# Al2O3 (R-3c): solving for the biaxial strain in the (0001) plane that yields a given minimum optical phonon frequency

This search looks for the biaxial strain in the (0001) plane that brings the minimum optical phonon frequency of Al2O3 (R-3c) to 293.6 cm⁻¹ within 1.0 cm⁻¹, using VASP 6.6.1 with PBE. Only the following settings are available for runs: -3.6, -2.4, -1.2 and 0 %.

Our first setting is -3.6 %, which gives 306.0 cm⁻¹. With the first run at the end of the range already too high, every remaining candidate lies on one side. The workflow picks -2.4 % and obtains 299.9 cm⁻¹. The last two results, joined by a straight line, point to about -1.2 %. Running at the nearest available setting, -1.2 %, gives 293.5 cm⁻¹. Since the value is within the tolerance, the workflow stops at this point.